**Finding the biaxial strain in the (001) plane that gives K2TaNbO6 (P4mm) the in-plane stress I want**

The question is at which biaxial strain in the (001) plane the in-plane stress of K2TaNbO6 (P4mm) reaches 7.1 GPa, within 0.7 GPa, and SevenNet-l3i5 calculations in SevenNet 0.13.0 are used to find it. Only -2, -1, +1 and +2 % are available as settings for the runs.

At -1 %, the first result is -3.4 GPa. The value so far is too low, and since more stretching needs more tensile stress, the next setting to try is +2 %, which gives 6.9 GPa. That meets the target: at +2 % the value is 6.9 GPa, after two runs in total.